**Finding the pressure that gives HfO2 (P4_2/nmc) a chosen lattice parameter c**

The question here is at which pressure the lattice parameter c of HfO2 (P4_2/nmc) reaches 5.084 Å, to within 0.004 Å. We answer it with LDA calculations in Quantum ESPRESSO. Any answer must be taken from the settings that can actually be run, which are 0, 2.5, 5 and 7.5 GPa.

We start at 7.5 GPa, which gives 5.011 Å. The current value is too low. It is known that pressure usually shortens the lattice parameters, so 2.5 GPa is the sensible next step. The run at 2.5 GPa gives 5.057 Å. A straight line through the last two runs reaches the target at about -0.4 GPa. The nearest available setting is 0 GPa, which gives 5.082 Å. This meets the target of 5.084 Å within the tolerance, so no further runs are needed.